The task is to find, among 12 films that contain arsenic, a crystal with an ionisation energy of 5.480 eV. The tolerance is 0.040 eV. The calculations use PBEsol in VASP, one candidate at a time.

We already have the mean nearest-neighbour distance of each candidate from earlier calculations. The values are as follows.

```
candidate	crystal structure	film	mean nearest-neighbour distance (Å)
Cd2AsCl(11-20)	P3m1	6.7 Å	2.5519
Al2AsP(010)	Pmc2_1	6.8 Å	2.3783
Al4InAs2P3(100)	Imm2	6.0 Å	2.3969
GaIn4As4P(11-20)	R3m	6.3 Å	2.5431
AlGa2As2P(010)	Cm	4.0 Å	2.3373
BiAs(11-20)	R3m	12.6 Å	2.7828
Ti2Rh2AsP(110)	–	8 Å, P at the surface	2.4206
AlTlAsP(11-20)	P3m1	12.3 Å	2.4537
NaBeAs(11-20)	P6_3/mmc	9.6 Å	2.3843
Mg2As2O7(110)	C2/m	10.2 Å	1.7613
Al3As2P(010)	Cc	11.9 Å	2.3836
AlGa4As4P(100)	I-4m2	4.0 Å	2.3691
```

For films that contain arsenic, earlier results link mean nearest-neighbour distance and ionisation energy. When the mean nearest-neighbour distance is larger, the ionisation energy is mostly lower. This guides the search. The first candidate is BiAs(11-20). Its ionisation energy comes out at 4.545 eV. This is below the target. A smaller mean nearest-neighbour distance should help. GaIn4As4P(11-20) has a mean nearest-neighbour distance of 2.5431 Å, and its result is 5.014 eV. Drawing a straight line through the two latest results gives a mean nearest-neighbour distance of about 2.3049 Å. The nearest candidate left is AlGa2As2P(010), with a mean nearest-neighbour distance of 2.3373 Å. Its result is 5.480 eV. This crystal meets the target within the tolerance. No further candidates are needed.